Problem: at which biaxial strain in the (0001) plane does the density of AlGaO3 (R3c) reach 5.366 g/cm³, within 0.010 g/cm³? Calculations with PBEsol in VASP 6.6.1 answer this. Runs can be carried out at -1.2, 0, +1.2 and +2.4 % and at no other setting.

At 0 %, the first run yields 5.273 g/cm³. The current result is too low. It is known that stretching a crystal usually lowers its density. The search therefore moves to -1.2 %, which yields 5.361 g/cm³. The deviation from the target 5.366 g/cm³ is within the tolerance. The search ends here.